## HgSbSeS2 (single layer): setting the minimum direct gap by changing the biaxial strain in its plane

This search looks for the biaxial strain in its plane at which the minimum direct gap of HgSbSeS2 (single layer) comes to 1.086 eV, within 0.004 eV. Each run uses PBEsol in GPAW. Only the values 0, +0.8, +1.6 and +3.2 % can be sampled in the calculations.

At 0 %, the first run gives 1.079 eV. Run one used the outermost setting, and the value came out too low. The remaining settings are all on one side. The search moved to +0.8 %. This run gave 1.098 eV. None of the available settings fits. The target of 1.086 eV lies between the results of the neighbouring settings 0 % and +0.8 %. Neither is close enough. The best is 0 %, which gives 1.079 eV. By a straight line, the target would be reached at about +0.29 %.